Finding the share of V replaced by Cr that gives V (bcc) a chosen mean nearest-neighbour distance

What share of V replaced by Cr gives V (bcc) a mean nearest-neighbour distance of 2.568 Å, within 0.005 Å? SCAN calculations in VASP 6.6.1 provide the answer. The choice is limited to 0, 25, 50 and 75 %, since runs are possible only there.

The first run, at 50 %, gives 2.500 Å. The result lies below the target, and one run cannot tell which way to move. Trying 25 % gives 2.534 Å. Since the last step fell short, the search moves on to 0 %, which gives 2.571 Å. That lies close enough to the target of 2.568 Å, and the search stops here.